Among 13 crystals of space group Pmmm that contain tungsten, one with a volume per atom of 15.52 Å³ within 0.30 Å³ is sought. Candidates are calculated one after another using PET-MAD-S 1.6 in UPET.

The following table gives the known mean atomic mass of every candidate.

```
candidate   mean atomic mass (u)
Al3Co2CuW2                    79
TiWO4                         49
TaW2Mo                       161
Ti2NbRu4W                     97
TiTaW6                       166
Ta3WO8                        71
W2SiGeO8                      50
TaNbW2                       160
Ta3AgPtW3                    175
HfTaW2Si4                    105
Nb3AgPtW3                    142
WMoB8                         37
Ta2NbAl12W                    60
```

Earlier calculations on crystals of space group Pmmm that contain tungsten indicate that mean atomic mass and volume per atom mostly rise together: a higher mean atomic mass usually accompanies a larger volume per atom. The candidates are chosen accordingly.

The first candidate is Ta3WO8, with a volume per atom of 11.53 Å³. A result below the target calls for a crystal with a higher mean atomic mass. The next candidate, Nb3AgPtW3 (142 u), gives 16.68 Å³. A result above the target calls for a crystal with a lower mean atomic mass. The next candidate, HfTaW2Si4 (105 u), gives 15.53 Å³. With its result inside the tolerance, this crystal is the one sought, and no further candidates are examined.